## Adjusting strain along [001] under uniaxial stress to reach a target transverse strain in WMo2N3 (C2/m)

At which strain along [001] under uniaxial stress does WMo2N3 (C2/m) have a transverse strain of -0.500 %, to within 0.060 %? Calculations with PBEsol in the unnamed code are used to answer this. Runs are possible only at the following settings: -2.4, -1.2, +1.2 and +2.4 %.

The first run, at -1.2 %, gives 0.346 %. At present the value is too high. Physics tells us that a crystal that is stretched in one direction usually shrinks across it, so +1.2 % comes next. Its result is -0.328 %. Not far enough yet. Continuing in the same direction to +2.4 % gives -0.631 %. No available setting gives a result within the tolerance. The target -0.500 % falls between the results for +1.2 % and +2.4 %, two neighbours, and +2.4 % comes closest at -0.631 %. Interpolating in a straight line gives about +1.9 %.